The question addressed here is at which biaxial strain in the (010) plane the volume per atom of TiPtSi (Pnma) reaches 14.497 Å³, within 0.030 Å³. It is answered by PET-MAD-S 1.6 calculations in UPET. The available runs are restricted to -2, -1, 0, +1 and +2 %, and no intermediate settings can be computed.

At +1 %, the first calculation yields 14.944 Å³. The current value is too high. It is known that stretching a crystal usually gives it more volume. The search therefore moves to −1 %, which yields 14.648 Å³.

A straight line through the last two runs reaches the target at about −2.0 %. The nearest available setting, −2 %, gives 14.483 Å³. The result is within the tolerance, so the search is complete after three runs.

The runs described above are listed below in the order in which they were performed.

| strain (%) | volume per atom (Å³) |
|---|---|
| 1 | 14.944 |
| −1 | 14.648 |
| −2 | 14.483 |